Among crystals of space group P1, a crystal with the wanted band gap

The question for this entry: which of 12 crystals of space group P1 has a band gap of 4.85 eV, within 0.10 eV? We calculate the band gap with HSE06 in VASP 6.6.1, one candidate at a time. Before these calculations, all structures had been relaxed with r2SCAN. We have the mean atomic mass for all candidates in hand. Here it is.

\begin{tabular}{lr}
\hline
candidate & mean atomic mass (u) \\
\hline
GaCuHg2Se3S & 100.4 \\
Al2GaInSbN3 & 50.3 \\
Hf3TiSe8 & 101.3 \\
Ta3VO10 & 53.8 \\
ZnCd6HgSe8 & 98.3 \\
CdCu2SnTe4 & 108.6 \\
AlGa10InSb8As4 & 88.0 \\
Cu4SiGeS6 & 45.6 \\
PdPt3Te7Se & 138.7 \\
Zn4AsPH2O10 & 29.4 \\
ZrZn4SiGeSnN8 & 42.8 \\
CdCu2GeTe4 & 102.8 \\
\hline
\end{tabular}

Among crystals of space group P1, a higher mean atomic mass mostly goes with a smaller band gap, according to earlier results. This tells us where to look first.

Our first calculation is for ZrZn4SiGeSnN8: 3.05 eV. Below target, so we go to Zn4AsPH2O10, whose mean atomic mass is lower at 29.4 u. Result: 4.78 eV. This is close enough: Zn4AsPH2O10 gives 4.78 eV.